### Sc2O3 (R-3c): locating a target volume per atom as a function of share of Sc replaced by Ga

This search addresses the share of Sc replaced by Ga at which Sc2O3 (R-3c) attains a volume per atom of 11.44 Å³ (tolerance 0.10 Å³), using MACE at the MACE-MPA-0 level. The search was confined to the discrete settings 0, 25, 50, 75 and 100 %.

At 75 %, a value of 10.48 Å³ is obtained. A value below the target is obtained, so a second point is required to establish the trend. At 25 %, 11.49 Å³ results. The target of 11.44 Å³ is thus met within the tolerance, and no further runs were required.